**Search over biaxial strain in the (0001) plane for a set elastic constant C44 of ScAlN2 (P3m1)**

The elastic constant C44 of ScAlN2 (P3m1) should come to 32 GPa (tolerance 2 GPa). The biaxial strain in the (0001) plane is varied, and each setting is calculated with PBEsol in Quantum ESPRESSO. We can set up runs at -4.5, -3, -1.5 and 0 % and at no other setting.

First run at -1.5 %: 61 GPa. With the value above target, the next run goes to -4.5 % to see the trend. It gives 32 GPa. That is within the tolerance of the target, so the search stops here.